Which biaxial strain in the (0001) plane gives Si (P6_3/mmc) a minimum optical phonon frequency of 137.40 cm⁻¹? The tolerance is 0.60 cm⁻¹. Runs with SevenNet-0 in SevenNet settle this. The permitted settings are 0, +1.2, +2.4 and +3.6 %. Runs at other settings are not possible.

A first calculation at 0 % yields 145.58 cm⁻¹. The opening run used the extreme setting at one end. Its value lay above the target. The remaining candidates all lie on one side of it. Of these, +2.4 % comes next. It yields 137.51 cm⁻¹. The run at +2.4 % gives 137.51 cm⁻¹. This is close enough to 137.40 cm⁻¹. In total, two runs were needed.